This search goes through 10 crystals of space group Imm2 to find a longitudinal speed of sound of 4.14 km/s, within 0.10 km/s. One candidate is calculated at a time, using PBE in VASP 6.6.1. The known mean atomic masses of the candidates are listed below.

\begin{tabular}{lr}
\hline
candidate & mean atomic mass (u) \\
\hline
Ga3AsP2 & 57.7 \\
Al3PN2 & 23.3 \\
Al3SbP2 & 44.1 \\
AlGaInAs3 & 72.7 \\
In3AsP2 & 80.2 \\
Zn4HgTe5 & 110.0 \\
TaNbN2 & 75.5 \\
GaIn4As5 & 90.4 \\
Al3AsP2 & 36.3 \\
Zn2CdTeS2 & 72.5 \\
\hline
\end{tabular}

The search relies on a trend seen in earlier results for crystals of space group Imm2. Those with a higher mean atomic mass mostly have a lower longitudinal speed of sound. The first candidate is Al3SbP2. Its longitudinal speed of sound comes out as 6.27 km/s. Since the value is too high, TaNbN2 is chosen next for its higher mean atomic mass, 75.5 u. It gives 7.52 km/s. This is against the rule of thumb: TaNbN2 lies further from the target. Other factors besides the mean atomic mass matter. The search continues. Since the value is too high, Zn4HgTe5 is chosen next for its higher mean atomic mass, 110.0 u. It gives 3.40 km/s. Too low. The search moves to a lower mean atomic mass and takes GaIn4As5 (90.4 u). Its result is 4.05 km/s. The result meets the target value 4.14 km/s. This crystal is the one sought, found after four runs.